Among 12 crystals that contain germanium, I wanted to find one with a band gap of 2.763 eV, allowing 0.200 eV. Rather than calculating all of them, I computed the band gap with PBE0 in the unnamed plane-wave code for one candidate after another. The geometries come from an earlier relaxation with PBEsol.

To guide the search, I use the mean atomic mass, which is known for all candidates and given below.

| candidate | mean atomic mass (u) |
|---|---|
| ZrGeO4 (P-4m2) | 37.98 |
| Sr2MnGeO6 (P-3m1) | 39.88 |
| Ti2GeSnO8 (Immm) | 34.59 |
| SiGeO4 (I4_1md) | 27.45 |
| Si4GeC5 (I-4m2) | 24.50 |
| Ca2GeO4 (P2_1/c) | 30.97 |
| W2MoSi3Ge3 (C2) | 85.09 |
| Ge2SnC3 (Imm2) | 50.00 |
| TiGeO4 (Cmmm) | 30.75 |
| HfSi4Ge3O16 (P1) | 31.86 |
| Mg2GeO4 (P-3m1) | 26.46 |
| W2MoSiGe5 (C2) | 94.98 |

Earlier results for crystals that contain germanium show that those with a higher mean atomic mass mostly have a smaller band gap. I use this to guide the choice of the next candidate.

I began with HfSi4Ge3O16, for which the band gap comes out as 7.077 eV. Too high. The next choice is therefore W2MoSi3Ge3, with a higher mean atomic mass of 85.09 u. Its result is 0.831 eV. As the value is too low, I went on to Ge2SnC3, whose mean atomic mass of 50.00 u is lower. The calculation gives 2.787 eV. I stop here, since this crystal meets the target of 2.763 eV.